# Finding a crystal of a chosen mean nearest-neighbour distance among crystals that contain zirconium

Sought: which of 15 crystals that contain zirconium has a mean nearest-neighbour distance of 2.788 Å, within 0.040 Å. The mean nearest-neighbour distance is calculated with PBEsol in Quantum ESPRESSO, one candidate at a time.

Listed below is the mean atomic mass of each candidate, known beforehand.

```
candidate       structure  mean atomic mass (u)
ZrTiPd2Si4             Pm                 58.03
Zr4HfSe10            I4/m                 88.87
Zr2Hf2NbN5           R-3m                 70.24
ZrSi2Ge2C            P3m1                 50.78
Zr2HfTa2N5           R-3m                 79.29
ZrGe3O8              Pmmm                 36.43
ZrSiS4           I4_1/amd                 41.26
ZrHfGe2O8           P-4m2                 45.25
Ba2Sr2Zr3HfO12       P4mm                 54.70
ZrS2               P2_1/c                 51.78
ZrWO5                I4mm                 50.72
Zr5CuSn3         P6_3/mcm                 97.31
Zr3Hf2N5             R-3m                 70.07
ZrSiGeSnO8          I-4m2                 36.55
Zr2TiMo2N5           R-3m                 49.23
```

Earlier results for crystals that contain zirconium show that those with a higher mean atomic mass mostly have a larger mean nearest-neighbour distance. This was used to guide the choice.

First candidate: ZrGe3O8. Result: 1.914 Å.

Below target, so the next candidate has a higher mean atomic mass: Zr4HfSe10 at 88.87 u, giving 2.760 Å.

With this, a crystal matching the target of 2.788 Å is identified. The search ends here.